**Searching among films that contain oxygen for a chosen ionisation energy**

To find which of 9 films that contain oxygen reaches an ionisation energy of 7.0 eV within 0.1 eV, candidates are calculated in turn with PBE in the unnamed code.

For each candidate, the band gap has been computed before. The following table lists these values.

| candidate | crystal structure | film | band gap (eV) |
|---|---|---|---|
| Si2SO3(100) | – | 8 Å, S at the surface | 0.7 |
| BAsO4(100) | I-4 | 6.9 Å | 3.3 |
| MgWO4(010) | P2/c | 17.3 Å | 3.4 |
| PbSbClO2(100) | Cmcm | 11.4 Å | 1.9 |
| AlInCu2O4(10-10) | P-3m1 | 8.1 Å | 0.4 |
| Ca2PbO4(010) | Pbam | 9.9 Å | 1.6 |
| InHO2(100) | Pmn2_1 | 10.0 Å | 1.5 |
| NaLaO2(110) | I4_1/amd | 6.8 Å | 1.9 |
| TiZnO3(010) | Pna2_1 | 10.2 Å | 2.7 |

Among films that contain oxygen, a larger band gap has mostly gone together with a higher ionisation energy in earlier results, and the search uses this as a guide. The search starts with TiZnO3(010). Its calculated ionisation energy is 6.7 eV. To raise the value toward the target, we move to a larger band gap with BAsO4(100), whose band gap is 3.3 eV. Its result is 7.0 eV. This crystal meets the requirement, and the search is complete after two runs.